Which of the crystals that contain zinc has the wanted mean nearest-neighbour distance

This part records a search among 14 crystals that contain zinc for a mean nearest-neighbour distance of 2.383 Å, within 0.030 Å. Each candidate was calculated on its own with HSE06 in VASP. Here are the candidates with their mean atomic mass, which I had before the search.

```
candidate              mean atomic mass (u)
ZnSnAsP (P-4)                          72.5
ZnSiBiSb (I2_12_12_1)                 106.1
Zn2GaAgSe4 (I-42m)                     78.0
ZnCd3Te3S (Amm2)                      102.2
ZnSiAs2 (I-42d)                        60.8
MgZn2Al3Sb3Te3 (Cm)                    82.0
V2Zn2O7 (C2/m)                         31.3
Zn2PbO4 (Cmmm)                         57.4
Zn3PbTe4 (P-43m)                      114.2
Zn2Ge2SbP3 (C2)                        61.3
ZnS (zinc blende)                      48.7
Mg2ZnAl3Sb3Te3 (Cm)                    78.6
Zn4CdSe3S2 (R3m)                       67.5
Zn3CuS4 (P-43m)                        48.5
```

Earlier results show that, among crystals that contain zinc, a higher mean atomic mass mostly goes with a larger mean nearest-neighbour distance. This guided which candidate I tried next.

I started with Zn2GaAgSe4, whose mean nearest-neighbour distance came out as 2.460 Å.

To bring the value down, I turned to a crystal with a lower mean atomic mass. That was ZnSnAsP, at 72.5 u, which gave 2.459 Å.

Too high. I picked Zn4CdSe3S2 next, with a lower mean atomic mass of 67.5 u, and obtained 2.415 Å.

The last two results place the target at a mean atomic mass of about 63.9 u on a straight line. Nearest among the remaining crystals is Zn2Ge2SbP3 (61.3 u), which gave 2.382 Å.

With this result within the tolerance, the search is over after four runs, and this is the crystal I was after.